Using SevenNet-0 in SevenNet 0.13.0, we work through 13 crystals that contain vanadium, one at a time, in search of a Debye temperature of 430.55 K within 10.00 K. Earlier calculations give the volume per atom of each candidate, as the following table lists.

| candidate | structure | volume per atom (Å³) |
|---|---|---|
| VMo3Si4Ge4 | Imm2 | 14.3 |
| TaVSi4 | C2/m | 13.9 |
| VMnAlCo | F-43m | 12.2 |
| HfVMoC2 | R3m | 12.3 |
| La2VCuS6 | Fm-3m | 19.6 |
| Ta2NbVN4 | Amm2 | 10.6 |
| Nb3VC4 | Pm-3m | 11.0 |
| V2AlGaO6 | R3 | 10.0 |
| Ti4V4Mn4Fe3Co | I4mm | 12.3 |
| ZrHfVO6 | P3m1 | 10.5 |
| Ta2VN3 | Amm2 | 10.4 |
| Ta2VCN2 | P3m1 | 10.6 |
| VCrB2 | P-1 | 8.7 |

Among crystals that contain vanadium, a larger volume per atom mostly goes with a lower Debye temperature, according to earlier results. The search uses this to pick the next candidate.

We begin with Nb3VC4, which gives 623.14 K. To bring the result down, we take a crystal with a larger volume per atom, namely VMo3Si4Ge4 at 14.3 Å³. Its result is 386.25 K. From a linear estimate through the last two results, the target lies at a volume per atom of about 13.7 Å³. The closest remaining crystal, TaVSi4 (13.9 Å³), gives 425.01 K. This crystal is the one the search looks for, so it ends here.